Searching crystals of space group I-4m2 for a chosen shear modulus

Which of 15 crystals of space group I-4m2 has a shear modulus of 57.5 GPa, within 2.0 GPa? We calculated the shear modulus one candidate at a time with PET-OMat-S in UPET.

Earlier calculations give the volume per atom of each candidate, listed below.

```
candidate	volume per atom (Å³)
TaFeO4	12.805
AlSb2P3	25.981
MnFePd2	14.427
FeCo2Ni	11.042
HfGeO4	12.608
AlGa3In4As8	26.603
TiAgRu2	14.983
Ga2TlAs3	26.377
Zn4BeSe5	22.299
In3As2N	24.360
Mg5TeS4	25.088
Ga2TlSb3	32.912
MgZn2Se3	24.710
Ga2TlP3	23.164
Ga2InAsP2	23.643
```

For crystals of space group I-4m2, earlier results show a lower shear modulus mostly where the volume per atom is larger, so this trend guides the search.

1. The search began with MnFePd2, with a result of 44.8 GPa.
2. As this falls short of the target, we moved to FeCo2Ni, a crystal with a smaller volume per atom (11.042 Å³), which gives 79.5 GPa.
3. A straight line through the last two results puts the target at a volume per atom of about 13.188 Å³. Of the remaining candidates, TaFeO4 (12.805 Å³) comes nearest, and it gives 48.9 GPa.
4. The last two results, taken on a straight line, call for a volume per atom near 12.310 Å³, and the best match remaining, HfGeO4 with 12.608 Å³, gives 57.7 GPa.

The result falls within the tolerance, so this is the crystal the search was looking for.